The band gap of Zn8SeS7 (P3m1) is to be brought to 2.272 eV, within 0.040 eV, by adjusting the pressure. All runs use PBEsol in GPAW 26.7.0. Calculations are available only at the following settings: 0, 5, 10, 15 and 20 GPa.

At 0 GPa, the initial calculation yields 1.542 eV. An extreme setting was used for the first run, and the resulting value fell short of the target. The remaining settings all lie on one side of it. Of these, 10 GPa came next and gave 1.951 eV.

On a linear estimate from the last two runs, about 17.8 GPa is required. The run at 20 GPa, closest to this, gives 2.245 eV. The target is thereby reached within the tolerance, which ends the search after a total of three runs.